Locating the target substitution energy in a screen of cadmium-doped crystals

This report tracks a search among 13 cadmium-doped crystals for a substitution energy of 1.565 eV within 0.200 eV, using MACE-MPA-0 in MACE 0.3.16, one candidate per run.

Earlier calculations give the following change in volume per atom for the candidates:

| candidate | crystal structure | defect | change in volume (%) |
|---|---|---|---|
| In2Ag | I4/mcm | Cd-doped, cell of 24 atoms | 1.557 |
| InBr | Cmcm | Cd-doped, cell of 24 atoms | -1.130 |
| Al6Sb3AsP2 | Pmm2 | Cd-doped, cell of 48 atoms | 0.700 |
| Sc2GaInO6 | R3 | Cd-doped, cell of 40 atoms | 0.745 |
| ZnS | wurtzite | Cd-doped, cell of 36 atoms | 1.458 |
| Al2Ga2SbAs3 | Amm2 | Cd-doped, cell of 48 atoms | 1.126 |
| GaAl3N4 | Pm | Cd-doped, cell of 32 atoms | 2.375 |
| ScAl2InO6 | R3 | Cd-doped, cell of 40 atoms | 5.489 |
| InSb | zinc blende | Cd-doped, cell of 32 atoms | -0.046 |
| AlInS3 | R3c | Cd-doped, cell of 30 atoms | 0.310 |
| AgPd2Sn | P4/mmm | Cd-doped, cell of 32 atoms | 1.035 |
| Sc2AlN3 | P-3m1 | Cd-doped, cell of 24 atoms | 4.670 |
| Al3CoCuIr | P4mm | Cd-doped, cell of 24 atoms | 2.358 |

In earlier results for cadmium-doped crystals, the substitution energy is mostly higher where the change in volume per atom is larger. This is used to pick candidates. Starting with Cd-doped InSb, we obtain a substitution energy of 0.092 eV. This is too low, so next is a crystal with a larger change in volume per atom: Cd-doped ZnS, with 1.458 %. It gives 0.446 eV. Too low. We move to a larger change in volume per atom and take Cd-doped GaAl3N4 (2.375 %), which gives 4.617 eV. Linear estimate from the last two results: change in volume per atom about 1.704 %. Nearest remaining: Cd-doped In2Ag, with 1.557 %, giving 0.235 eV. The last two results, joined by a straight line, point to a change in volume per atom near 1.805 %. Among those left, Cd-doped Al3CoCuIr at 2.358 % is closest, and it gives 1.665 eV. This crystal is therefore the one looked for. Search complete after five runs.